# The pressure that gives ZrO (P-62m) a chosen mean nearest-neighbour distance

This entry records a search for the pressure at which ZrO (P-62m) attains a mean nearest-neighbour distance of 2.1491 Å to within 0.0020 Å, using r2SCAN in VASP. Calculations for this entry are available only at 0, 5, 10, 15 and 20 GPa.

The first run, at 10 GPa, gives 2.1602 Å. Given that pressure usually brings the atoms closer together, a result that is too high calls for a move toward 20 GPa. The run there gives 2.1388 Å. A straight line through the last two runs reaches the target at about 15.2 GPa. The nearest available setting is 15 GPa, which gives 2.1491 Å. The result lies within the allowed deviation from the target, so the search ends after three runs.